# Crystals that contain lutetium: screening by formation energy

The aim is a formation energy of −3.278 eV/atom, within 0.100 eV/atom, among 13 crystals that contain lutetium. Each candidate gets its own r2SCAN calculation in the unnamed code.

The table below collects the volume per atom of each candidate, known from previous calculations.

| candidate | volume per atom (Å³) |
|---|---|
| Lu4SeS3 (Pm-3m) | 20.0 |
| LuPO4 (I4_1/amd) | 11.5 |
| Lu4Se3S (Pm-3m) | 21.4 |
| Lu3NbO7 (Cmcm) | 12.5 |
| LuPd2Sn (Heusler) | 18.5 |
| LuAlO3 (R-3c) | 9.9 |
| LuIn3C3 (P6_3/mmc) | 16.0 |
| KLuTe2 (R-3m) | 34.4 |
| LiLuRhSb (F-43m) | 17.4 |
| LuScB2O6 (R-3) | 10.6 |
| Lu2ScAlO6 (C2/m) | 11.1 |
| LuWO4 (Cmmm) | 12.5 |
| Lu2CuO4 (I4/mmm) | 11.7 |

Previous data on crystals that contain lutetium link a larger volume per atom to a higher formation energy in most cases, and that steers which candidate comes next. Starting with Lu2CuO4, the result is −2.900 eV/atom. With the value too high, LuAlO3 comes next for its smaller volume per atom of 9.9 Å³, and it gives −3.560 eV/atom. A linear estimate from the last two results places the target near a volume per atom of 10.7 Å³. The closest remaining candidate is LuScB2O6 (10.6 Å³), which gives −3.305 eV/atom. That matches the target within tolerance, and the search ends with this crystal.